This page follows a search among 12 crystals of space group P1 for a formation energy of -0.82 eV/atom, within 0.10 eV/atom. Each candidate gets its own PBEsol calculation in the unnamed plane-wave code. The following table gives the mean nearest-neighbour distance of the candidates, taken from earlier calculations.

```
candidate      mean nearest-neighbour distance (Å)
Mg4Si2GeSnN8                                1.8689
Li2ZnGeTe2Se2                               2.4783
SiGe2SnO8                                   1.7296
Al2GaInN4                                   1.9314
ZrHf3O8                                     2.0603
TaNbO5                                      1.9258
In2Se2S                                     2.5218
Cd2SiGeAsP3                                 2.3476
ZnBe2Cd3Te6                                 2.5419
Si3GeO8                                     1.6327
Si3GeN4O2                                   1.6833
TaNbSe5                                     2.5033
```

The choice of candidates follows earlier results for crystals of space group P1, in which those with a larger mean nearest-neighbour distance mostly show a higher formation energy.

For SiGe2SnO8, the first candidate, we get -1.86 eV/atom. We need a higher result, so we take Al2GaInN4, with a larger mean nearest-neighbour distance of 1.9314 Å. The calculation gives -0.83 eV/atom. This crystal meets the target of -0.82 eV/atom, so the search ends after two runs.